## Selection among films that contain silver of a crystal with a prescribed ionisation energy

An ionisation energy of 4.98 eV, within 0.09 eV, is to be found among 10 films that contain silver. Calculations with PBE+D3(BJ) in CP2K 2026.2 are carried out for one candidate at a time. The structures used here had previously been relaxed with PBEsol.

Earlier calculations provide the band gap for every candidate. These values are collected in the following table.

```
candidate           crystal structure    film  band gap (eV)
AlInAg2Se4(100)                   I-4  15.0 Å           0.40
Ag2O(111)                       Pn-3m  13.6 Å           0.26
KAgTe(100)                     P4/nmm   9.4 Å           0.77
AgGaS2(110)                     I-42d   8.0 Å           1.81
Na3LiAgBr2Cl3(100)               Imm2   7.9 Å           2.39
CuAgBr2(11-20)                    R3m   6.1 Å           1.43
LaZnAgAs2(11-20)                 P3m1   6.4 Å           0.36
AgBi2S3Br(010)                 P2_1/m  10.0 Å           1.12
LiAgTe(110)              half-Heusler  11.5 Å           1.15
LiAgF4(001)                    P2_1/c   4.0 Å           1.68
```

Among films that contain silver, earlier results indicate that the ionisation energy is mostly higher where the band gap is larger. The candidates are selected with this in mind.

The search begins with CuAgBr2(11-20), and its ionisation energy is found to be 5.46 eV. To lower the result, a crystal with a smaller band gap is required, and AgBi2S3Br(010), with 1.12 eV, is selected. It gives 5.33 eV. From a straight line through the two most recent results, a band gap of about 0.29 eV is expected to meet the target. The next candidate is Ag2O(111), whose band gap of 0.26 eV comes closest, and the result is 4.94 eV. The result lies within the tolerance of the target, so this is the crystal that was looked for, and the search is concluded after three runs.